The aim here is to find the biaxial strain in the (001) plane at which Hf2SiSnO8 (I-4m2) has a mean nearest-neighbour distance of 1.849 Å, give or take 0.001 Å. Each run uses PBEsol in GPAW 26.7.0. Runs can be done only at 0, +1, +2 and +3 %, and at no other settings.

The search opens with a run at 0 %. The result is 1.842 Å. So far the result is too low, and stretching a crystal usually moves its atoms apart. That points to +2 %, and the run there gives 1.852 Å. The last two runs, joined by a straight line, suggest about +1.4 %. At +1 %, the nearest setting on offer, the result is 1.848 Å. This result is within tolerance, and the search is done.

For reference, the runs described so far are collected below in the order in which they were made.

| strain (%) | mean nearest-neighbour distance (Å) |
|---|---|
| 0 | 1.842 |
| 2 | 1.852 |
| 1 | 1.848 |